# Solving for the pressure at which LiI (rock salt) reaches a target mean nearest-neighbour distance

We seek the pressure at which LiI (rock salt) has a mean nearest-neighbour distance of 2.9707 Å, within 0.0070 Å. The calculations use r2SCAN+SOC in VASP. The available settings are 0, 1, 2, 3 and 4 GPa. No others can be used.

At 0 GPa, the first run yields 3.0102 Å.

The value so far is too high. We know that pressure usually brings the atoms closer together. The next setting is therefore 1 GPa. It gives 2.9670 Å.

That lies within the tolerance. The search took two runs.